## Selecting from crystals of space group I-42d that contain phosphorus a crystal with a chosen band gap

Here the search runs over 10 crystals of space group I-42d that contain phosphorus. The aim is a band gap of 1.1 eV, within 0.1 eV, and each candidate is calculated separately with LDA in GPAW. The structures used here are not relaxed with the present method but had been relaxed earlier with r2SCAN. The following table lists the known mean atomic mass of every candidate.

```
candidate  mean atomic mass (u)
SiPbP2                    74.31
ZnSiP2                    38.85
CdPbP2                    95.39
SiSnP2                    52.19
CdSnP2                    73.27
CuSiP2                    38.39
CdGeP2                    61.75
ZnPbP2                    83.63
MgSiP2                    28.58
CuPN2                     30.63
```

The choice is guided by what earlier results show for crystals of space group I-42d that contain phosphorus: a higher mean atomic mass usually comes with a smaller band gap. We begin with SiSnP2 and obtain 0.0 eV. Too low. Following the rule of thumb, we choose CuPN2, whose mean atomic mass of 30.63 u is lower, and find 1.9 eV. The two latest results, taken on a straight line, point to a mean atomic mass of roughly 39.71 u. We choose ZnSiP2, whose mean atomic mass of 38.85 u is the nearest remaining, and obtain 1.2 eV. Since the result is within the tolerance, the search has found its crystal.